A screen of crystals that contain phosphorus for a given effective hole mass

We search among 12 crystals that contain phosphorus for one with an effective hole mass of 0.33 mₑ. A difference of 0.02 mₑ is allowed. Each candidate is calculated in turn with LDA in SIESTA 5.4.2. The structures used here come from an earlier relaxation with r2SCAN. Below is the band gap of each candidate, as found in earlier calculations.

```
candidate,structure,band gap (eV)
Al5Ga3In4As6P6,P1,0.637
Ga5InP6,P3m1,1.054
Si2PN3,P2_1,1.974
B2PN,Pmn2_1,0.479
Al4SbAs2P,R3m,0.457
MgCdSi2P4,I-4,1.386
AlInP2,R3m,1.168
Ga5As4P,R3m,0.505
K3PCl6,Fm-3m,2.856
AlGa4In3P8,Pm,0.958
GaIn4P5,Imm2,0.634
B6P5N,Cm,1.227
```

Earlier results for crystals that contain phosphorus show a pattern. Those with a larger band gap mostly have a larger effective hole mass. We use this to choose the next candidate.

We begin with AlGa4In3P8 and obtain 0.20 mₑ. This lies below the target. So we move to a larger band gap. B6P5N has 1.227 eV and gives 0.32 mₑ. The result is close enough to 0.33 mₑ, and the search stops here.